For LiF (rock salt), the isotropic strain is varied until the volume per atom is 7.96 Å³ within 0.05 Å³. Each run is a PBEsol calculation in the unnamed plane-wave code. Possible settings: -3, -2.5, -1, -0.5, 0, +0.5, +1, +1.5, +2, +2.5 and +3 % only.

First run at 0 % gives 8.05 Å³. Next run: −1 %, chosen because the value is too high and a stretched lattice has more volume per atom. It gives 7.81 Å³. A linear estimate from the last two runs points to about −0.38 %. The closest available setting, −0.5 %, gives 7.93 Å³. Target reached within the tolerance after three runs, so no further runs are needed.